This section determines the strain along [11-20] under uniaxial stress for which the volume per atom of MgZn3TeS3 (P3m1) is 22.99 Å³ within 0.02 Å³. All runs use MACE-MPA-0 in MACE 0.3.16. Runs are available at -1.5, 0, +1.5 and +3 % and at no intermediate or further settings.

The run at 0 % is the first and gives 23.14 Å³. So far the result is too high. From physics, stretching a crystal usually gives it more volume. Accordingly, −1.5 % was run next, and it gave 23.00 Å³. The result is within the tolerance, which ends the search. In total, two runs were needed.